Finding the biaxial strain in the (0001) plane that gives Co4Si3Ge (R3) a set volume per atom

The question is which biaxial strain in the (0001) plane brings the volume per atom of Co4Si3Ge (R3) to 10.756 Å³, within 0.010 Å³. Each run uses PBEsol in VASP 6.6.1. Available settings for runs: -1, -0.5, 0, +0.5 and +1 %, and none in between.

The search starts at 0 % and gets 10.891 Å³. It is known that stretching a crystal usually gives it more volume. With the current value too high, the next setting is -1 %, giving 10.760 Å³. That is close enough to 10.756 Å³, within tolerance, so no further run is made.